# Tuning the minimum direct gap of InTlBrCl (P4mm) by strain along [001] under uniaxial stress

The aim was to find the strain along [001] under uniaxial stress at which the minimum direct gap of InTlBrCl (P4mm) came to 1.707 eV, within 0.007 eV. The runs used PBEsol in Quantum ESPRESSO. Before these calculations, the crystal structures had been relaxed with PBE. Only a fixed set of settings was available for the simulations: -1, 0, +1 and +2 %.

A first calculation at 0 % yielded 1.655 eV.
The first value was too low. Without knowing which way to move, we ran a second calculation at +1 %, which gave 1.693 eV.
The result moved toward the target without reaching it, so the search continued to +2 %, which gave 1.730 eV.
The search ended without a match. Between +1 % and +2 %, adjacent in the list of settings, the result passed through 1.707 eV, but neither run was close enough. The nearer result belonged to +1 %, at 1.693 eV. Drawing a straight line between the two suggested the target would be reached at roughly +1.4 %.